The search covers 10 crystals that contain zirconium, looking for a formation energy of -1.880 eV/atom give or take 0.100 eV/atom. Each candidate is calculated in turn, with r2SCAN in GPAW. Values of mean nearest-neighbour distance for the candidates come from earlier calculations and are given below.

```
candidate	structure	mean nearest-neighbour distance (Å)
Zr3HfN4	Cmmm	2.27
ZrCoSb	half-Heusler	2.63
Ca2ZrSnO6	Fm-3m	2.19
BaZrAl2O6	P4/mmm	2.00
Zr3CoPd2Ge3	Amm2	2.56
Zr10AlGaPb6	P-31m	2.89
ZrTiSi2	Pmn2_1	2.54
ZrCo6Si6	P6/mmm	2.36
ZrTiTa4Si12	P2	2.57
ZrHfB2	P4/mmm	2.43
```

Among crystals that contain zirconium, a larger mean nearest-neighbour distance has mostly gone with a higher formation energy in earlier results. The search uses this as a guide, within crystals that contain zirconium. The first candidate is ZrTiSi2, with a formation energy of -0.876 eV/atom. Since the value is too high, Zr3HfN4 is chosen for its smaller mean nearest-neighbour distance of 2.27 Å. Its result is -1.940 eV/atom. That result meets the target of -1.880 eV/atom, and the search stops after two runs.